**Searching over the biaxial strain in the (100) plane for a wanted volume per atom in W3N8 (Cmmm)**

The target for W3N8 (Cmmm) is a volume per atom of 11.90 Å³, within 0.02 Å³. The setting to find is the biaxial strain in the (100) plane, and rev-vdW-DF2 calculations in CP2K are used for it. The choice is limited to -1, -0.5, 0, +0.5 and +1 %. Settings in between can't be run.

The first run, at 0 %, gives 12.06 Å³. The value so far is too high. Since stretching a crystal usually gives it more volume, the next setting to try is −0.5 %. It gives 11.98 Å³. Drawing a straight line through the last two results gives roughly −1.00 %. The nearest setting we can use is −1 %, and it gives 11.90 Å³. That is within the tolerance, so the search stops here.